The task is to pick out, from 10 crystals that contain cadmium, a crystal whose minimum direct gap is 2.24 eV within 0.09 eV. Each candidate is calculated in turn with PBE, using FLEUR MaX-R8.1. I should mention that the geometries were relaxed with PBEsol before these calculations were done. We already know the mean atomic mass of all the candidates. They are listed here:

\begin{tabular}{lrr}
\hline
candidate & structure & mean atomic mass (u) \\
\hline
Cd3SeS2 & P3m1 & 80 \\
CdHgS2 & P-4m2 & 94 \\
Mg3Cd2O5 & I4/mmm & 38 \\
Mg2ZnCdO4 & P3m1 & 36 \\
MgCd2Te3 & P3m1 & 105 \\
ZnCdHgTe3 & Imm2 & 127 \\
BaCdFeH6 & F-43m & 35 \\
VInCd2O6 & C2/m & 49 \\
Al2CdS4 & spinel & 42 \\
CdAl2O4 & spinel & 33 \\
\hline
\end{tabular}

Among crystals that contain cadmium, a higher mean atomic mass has mostly gone with a smaller minimum direct gap in earlier results. That helped decide which candidate to try. First came Cd3SeS2. Its minimum direct gap came out at 0.76 eV. Since the result is below the target, I moved to a lower mean atomic mass and took CdAl2O4 (33 u), which gave 2.82 eV. The linear estimate from the last two results is a mean atomic mass of about 46 u. The remaining candidate nearest to that is VInCd2O6, at 49 u, and it gave 1.27 eV. A linear estimate from the last two results points to a mean atomic mass of about 39 u. I took Mg3Cd2O5, the nearest of those left with 38 u, and got 2.19 eV. That matches the target of 2.24 eV within the tolerance, so this is the crystal I was looking for. It took four runs to find it.